To identify which of 9 films with (110) faces has a surface energy of 1.060 J/m² within 0.040 J/m², we compute the surface energy of individual candidates sequentially with SevenNet-0+D3(BJ) in SevenNet 0.13.0. The mean nearest-neighbour distance of each candidate, known from earlier calculations, is listed below.

| candidate | crystal structure | film | mean nearest-neighbour distance (Å) |
|---|---|---|---|
| ScNiSb(110) | half-Heusler | 4.3 Å | 2.49 |
| LaOF(110) | half-Heusler | 10.2 Å | 2.39 |
| GaCuTe2(110) | I-42d | 4.2 Å | 2.54 |
| Cs2TiBr2Cl4(110) | Imm2 | 12.0 Å | 2.68 |
| RbI(110) | CsCl type | 12.3 Å | 3.78 |
| LiCl(110) | rock salt | 14.6 Å | 2.45 |
| TiO2(110) | P4_2/mnm | 9.7 Å | 1.90 |
| Ta2O5(110) | Cmmm | 3.7 Å | 1.90 |
| ZrNF(110) | half-Heusler | 5.5 Å | 2.18 |

Within films with (110) faces, a larger mean nearest-neighbour distance has mostly been found together with a lower surface energy in previous results, and this observation informs which candidate is examined next.

For the first candidate, LiCl(110), the calculation yields 0.550 J/m². The result being too low, the search proceeds to TiO2(110), whose mean nearest-neighbour distance of 1.90 Å is smaller. It returns 1.060 J/m². Its result meets the target of 1.060 J/m², so this is the crystal that was looked for.